## Which of the sheets that contain tin had the wanted minimum direct gap

To find which of 11 sheets that contain tin reached a minimum direct gap of 2.3 eV, within 0.1 eV, candidates were calculated singly with r2SCAN in VASP. Earlier calculations had already given the mean nearest-neighbour distance of each candidate, as listed below.

```
candidate   mean nearest-neighbour distance (Å)
HfSn2Se3S3                               2.5872
ScSnSbS4                                 2.6831
SnPbSe2                                  2.7574
ZrSn2S6                                  2.5721
GeSnBi4Se8                               2.8256
Hf2GeSnO6                                2.0428
SnAsSe                                   2.5142
ScSnSbSe4                                2.8015
SnBiSbSe4                                2.8895
CdSnTe2                                  2.8317
ScSnSbTe4                                3.0051
```

For sheets that contain tin, earlier results suggested that a larger mean nearest-neighbour distance usually meant a smaller minimum direct gap, so the search followed that lead. The calculation for HfSn2Se3S3, the first candidate, gave 1.3 eV. Since the value was below the target, Hf2GeSnO6 was tried next, with a smaller mean nearest-neighbour distance of 2.0428 Å. The result was 3.9 eV. With the result too high, the next pick was SnAsSe, whose mean nearest-neighbour distance was larger at 2.5142 Å. It gave 2.1 eV. The search ended without a match. Judging by the results so far and the rule that had guided the search, the crystal we wanted should have had a mean nearest-neighbour distance between 2.0428 Å and 2.5142 Å, yet none of the untried candidates fell in that range. The closest result, after three runs, was that of SnAsSe, at 2.1 eV.